We're looking among 10 films with (100) faces for one with a band gap of 1.1 eV, give or take 0.1 eV. Each candidate is calculated with r2SCAN in the unnamed plane-wave code, one after the other.

Earlier calculations give us the mean nearest-neighbour distance for each candidate. They are collected here:

```
candidate       crystal structure                     film  mean nearest-neighbour distance (Å)
AuSn4(100)                   Ccce                    6.6 Å                               2.7009
ThSb2(100)                 P4/nmm                    8.7 Å                               3.1064
ZnO(100)                 P4_2/mnm                   11.0 Å                               1.9000
HfSnO4(100)                  Cmmm                   10.2 Å                               2.0159
AlAgHg2S4(100)              I-42m                   11.5 Å                               2.3286
Al2In2S5O(100)                 C2                    4.5 Å                               2.2558
SnO2(100)                  rutile                   14.5 Å                               2.0382
Pt2SiGe(100)                 Pmma                    9.9 Å                               2.4443
Cu2Rh3Ir(100)                   –  13 Å, Cu at the surface                               2.6165
Sr2TiO4(100)               I4/mmm                    7.7 Å                               2.0768
```

For films with (100) faces, the mean nearest-neighbour distance and the band gap have mostly moved in opposite directions in earlier results: a larger mean nearest-neighbour distance, a smaller band gap. That tells us where to look next.

So we try SnO2(100) first, and the band gap is 2.1 eV. Too high. We go to a larger mean nearest-neighbour distance and take Pt2SiGe(100), whose mean nearest-neighbour distance is 2.4443 Å. That gives 0.0 eV. Using a straight line through the two latest results, we'd want a mean nearest-neighbour distance of about 2.2316 Å. Among those left, Al2In2S5O(100) is nearest at 2.2558 Å, and its result is 1.1 eV. The result for Al2In2S5O(100) is 1.1 eV, which meets the target after three runs altogether.